Finding the strain along [11-20] under uniaxial stress that gives InSe (P-6m2) a chosen volume per atom

For InSe (P-6m2), I searched for the strain along [11-20] under uniaxial stress that gives a volume per atom of 30.241 Å³ within 0.010 Å³, using calculations with HSE06+D3 in VASP. The settings available to me were 0, +0.5, +1 and +1.5 %, and no others.

I began with a run at 0 %, which gave 30.067 Å³.

Because stretching a crystal usually gives it more volume, and my value was too low, I tried +1 % next and obtained 30.200 Å³.

The straight line through the two most recent points meets the target at about +1.31 %, so I chose +1.5 % as the nearest possible setting. This gave 30.270 Å³.

My search ended without a suitable setting. The target of 30.241 Å³ falls between the results of +1 % and +1.5 %, and since these are neighbours, there is nothing in between to try. The closest result is 30.270 Å³, for +1.5 %. Interpolating linearly, I would expect the target at about +1.29 %.